Using GPAW with rSCAN, a series of runs is made to locate the pressure at which the lattice parameter a of Si7Ge (Pmm2) matches 3.856 Å to within 0.002 Å. The set of permitted settings is limited to 0, 1, 2, 3 and 4 GPa, and any run must use one of these.

Starting at 0 GPa yields 3.870 Å. It is known that pressure usually shortens the lattice parameters. With the present value too high, the search therefore moves to 2 GPa, which returns 3.844 Å.

The last two points, joined by a straight line, meet the target at around 1.1 GPa. Taking the nearest available setting, 1 GPa, the result is 3.857 Å. With this the target of 3.856 Å is met to within tolerance, and no further runs are needed.